**Selecting from crystals of four elements by minimum direct gap**

Among 11 crystals of four elements, one with a minimum direct gap of 1.20 eV, within 0.20 eV, is sought. Candidates are calculated one at a time with G0W0@PBEsol in VASP. The crystal structures were relaxed beforehand with PBEsol. The table gives the mean atomic mass, already known, for every candidate.

```
candidate,structure,mean atomic mass (u)
KLaHf2O6,Amm2,63.1
K2TaVO6,Fm-3m,40.6
AlGa2InSb4,Pm,96.0
AlGaIn2O6,P-6m2,42.2
KScHf2O6,Amm2,53.7
Zn2CdTe2Se,P3m1,96.2
MgCd3Se2S2,P3m1,72.9
K2TaBiO6,Fm-3m,56.4
CaHfSO2,P4/mmm,56.5
Ti4CoIr3Sb4,P-43m,109.5
Ba2HfTiO6,P4/mmm,59.7
```

For crystals of four elements, earlier results show that the minimum direct gap is mostly smaller when the mean atomic mass is higher, so the next candidate is chosen with that in mind.

The search starts with K2TaBiO6, which gives 1.91 eV. Since the value is too high, KLaHf2O6 follows, with its higher mean atomic mass of 63.1 u. The result is 5.65 eV. Against expectation, the value for KLaHf2O6 moves off target. Other factors besides mean atomic mass play a part, and the search goes on. Since the value is too high, Ti4CoIr3Sb4 follows, with its higher mean atomic mass of 109.5 u. The result is 1.30 eV. It is therefore the crystal that was sought, and no further candidates need checking.